The goal is a shear modulus of 56.9 GPa, to within 2.0 GPa, among 11 crystals of space group P4/mmm. Candidates are calculated one after another with PET-OMat-S in UPET. Previous calculations provide the volume per atom for each candidate, shown in the table.

| candidate | volume per atom (Å³) |
|---|---|
| Ta2AlCu | 15.9 |
| CoNi6Pd | 11.4 |
| BaPd2Bi2 | 28.0 |
| Ti2PN | 12.7 |
| InPt5Pb | 18.6 |
| InCo6BiN2 | 11.9 |
| Ba2VPO6 | 12.7 |
| TiAgIr2 | 15.2 |
| Ta2MnFe | 14.3 |
| WTeO2 | 21.0 |
| BaFe2SnO6 | 12.3 |

In earlier results for crystals of space group P4/mmm, volumes per atom and shear moduli mostly move in opposite directions: a larger volume per atom, a lower shear modulus. The selection follows this trend.

The first candidate is Ta2MnFe, with a shear modulus of 85.6 GPa.

The result is above the target. We move to a larger volume per atom and take WTeO2 (21.0 Å³), which gives 55.7 GPa.

This crystal matches the target value 56.9 GPa, so the search stops after two runs.